At which biaxial strain in the (001) plane does the volume per atom of Ni3O4 (Fd-3m) come to 9.31 Å³, within 0.01 Å³? Calculations with r2SCAN in the unnamed plane-wave code answer this. Only the settings 0, +1, +2 and +3 % are available for this search.

The search begins at 0 %, which yields 9.25 Å³.

The value so far is too low. Since stretching a crystal usually gives it more volume, the search moves to +1 %, which gives 9.31 Å³. The value falls within the tolerance of the target, which ends the search.